# Reaching a target lattice parameter c for Al3As2P (Cm) by adjusting the share of As replaced by Sb

We want the lattice parameter c of Al3As2P (Cm) to equal 8.3014 Å, within 0.0200 Å. The setting we vary is the share of As replaced by Sb. Each run is an r2SCAN calculation in VASP. Keep in mind that only a few settings are available. They are 0, 25, 50, 75 and 100 %.

The first run is at 25 %. It gives 8.0590 Å.

We are too low. A single run cannot show the right direction. The second run, at 75 %, gives 8.3118 Å.

We have hit the target within the tolerance. The search is over.

One last step is an interpolation between the runs. By that estimate, exactly 8.3014 Å lies at about 72.9 %.